## Matching a target maximum zone-centre phonon frequency without LO shift within crystals that contain palladium

To find a maximum zone-centre phonon frequency without LO shift of 310 cm⁻¹ within 6 cm⁻¹ among 10 crystals that contain palladium, candidates are calculated one at a time with SevenNet-0 in SevenNet.

Values of mean nearest-neighbour distance for all candidates, taken from earlier calculations, are as follows.

| candidate | mean nearest-neighbour distance (Å) |
|---|---|
| Pd6Si2Ge (P-6) | 2.50 |
| Al2PdRu (P4/mmm) | 2.60 |
| PdPt3Si2Ge2 (Pm) | 2.45 |
| PdPt2RuGe4 (Pm) | 2.52 |
| La2GaPd2As (Imm2) | 2.74 |
| Pd2Si (Pnma) | 2.43 |
| LiCuPd (Imma) | 2.60 |
| Cu5PdSn2 (Pm) | 2.66 |
| MnCo2Pd5 (Cmmm) | 2.70 |
| KInPd (half-Heusler) | 3.01 |

Among crystals that contain palladium, a larger mean nearest-neighbour distance has mostly gone with a lower maximum zone-centre phonon frequency without LO shift in earlier results. The choice is guided by this. PdPt2RuGe4 comes first and gives 205 cm⁻¹. Being too low, the result calls for a smaller mean nearest-neighbour distance. Pd2Si, with 2.43 Å, gives 343 cm⁻¹. A straight line through the last two results puts the target at a mean nearest-neighbour distance of about 2.45 Å. Of those left, PdPt3Si2Ge2 (2.45 Å) comes nearest and gives 345 cm⁻¹. PdPt3Si2Ge2 moved away from the target despite the rule of thumb, showing that the mean nearest-neighbour distance does not decide alone. The search continues. Being too high, the result calls for a larger mean nearest-neighbour distance. Pd6Si2Ge, with 2.50 Å, gives 312 cm⁻¹. This result is within tolerance of the target, so this is the crystal sought.